The aim is to find which of 14 films that contain aluminium has a surface energy of 2.456 J/m², within 0.070 J/m². The surface energy is calculated with PET-OMAD-S+D3(BJ) in UPET, one candidate at a time. The mean nearest-neighbour distance of each candidate is already known from earlier calculations and is listed in the table below.

```
candidate        crystal structure    film  mean nearest-neighbour distance (Å)
Al2SbP(11-20)                  R3m  10.3 Å                               2.4090
Al4GaSb5(100)                 Imm2   8.7 Å                               2.6368
Al2Fe(110)                  I4/mmm  10.5 Å                               2.4162
AlGaInAs3(010)                Imm2   6.2 Å                               2.4780
AlB2N3(100)                   Imm2   4.1 Å                               1.5425
AlN(110)               zinc blende   6.2 Å                               1.8214
Al3In2As5(100)                Imm2   4.1 Å                               2.4524
Al3Sb2P(100)                  Imm2  10.5 Å                               2.4356
AlGa2As3(010)                 Imm2   6.0 Å                               2.4285
TaAlO4(110)                   C2/m   7.2 Å                               1.7915
Al5As2P3(11-20)                R3m   5.9 Å                               2.3519
GaAlAs2(11-20)                 R3m   6.0 Å                               2.4316
Al2PN(11-20)                  P3m1   3.5 Å                               1.9143
GaAlN2(11-20)                 P3m1   6.3 Å                               1.8411
```

Previous work on films that contain aluminium indicates that a larger mean nearest-neighbour distance usually accompanies a lower surface energy. This relation helps decide which candidate to try next.

The first candidate is AlGaInAs3(010), and its surface energy comes out as 0.929 J/m². Since the last result is too low, AlN(110) is chosen next for its smaller mean nearest-neighbour distance of 1.8214 Å. The calculation gives 2.817 J/m². Joining the last two results with a straight line points to a mean nearest-neighbour distance of about 1.9469 Å. Among those still untried, Al2PN(11-20) (1.9143 Å) is nearest, and its result is 0.816 J/m². A straight line through the last two results puts the target at a mean nearest-neighbour distance of about 1.8382 Å. Of the crystals left, GaAlN2(11-20) comes nearest (1.8411 Å), and it gives 2.503 J/m². This is the crystal the search was looking for, so no further candidates need to be checked.